Searching crystals that contain tin for a target mean nearest-neighbour distance

Our goal is a mean nearest-neighbour distance of 2.19 Å, within 0.03 Å, among 14 crystals that contain tin. We run rVV10 in the unnamed code on one candidate at a time. The table below lists the mean atomic mass of each candidate, which is already known.

| candidate | structure | mean atomic mass (u) |
|---|---|---|
| Pt2Sn3S10 | C2/m | 71.1 |
| GeSn3I8 | R-3m | 120.3 |
| SnH20Se2C8Cl4 | P2_1/c | 15.3 |
| SnHCl2 | P2_1/c | 47.7 |
| ZnSnO2 | P2_1/m | 54.0 |
| ZrTaSn2Se8 | P2/m | 95.1 |
| SnGeSiC | P3m1 | 57.9 |
| ZrSnSe2S2 | P3m1 | 72.0 |
| MgGeSn2O4 | Pm | 49.8 |
| Ca2GeSnF8 | P4mm | 35.3 |
| SrCaZrSnO6 | F-43m | 43.4 |
| Cd3CuSn2O6 | P4mm | 61.2 |
| NbSn2BiO6 | Pmm2 | 63.5 |
| ZnSnO2 | P4mm | 54.0 |

Within crystals that contain tin, earlier results link the two properties. Crystals with a higher mean atomic mass mostly have a larger mean nearest-neighbour distance, and we pick the next candidate with this in mind.

1. The search begins with ZrSnSe2S2. Its mean nearest-neighbour distance is 2.66 Å.
2. That is too high, so we move to a crystal with a lower mean atomic mass: SrCaZrSnO6, at 43.4 u. It gives 2.23 Å.
3. A straight line through the last two results puts the target at a mean atomic mass of about 40.7 u. Among the remaining candidates, Ca2GeSnF8 comes nearest (35.3 u), and it gives 2.19 Å.

This crystal meets the target of 2.19 Å within the tolerance, so we stop after three runs.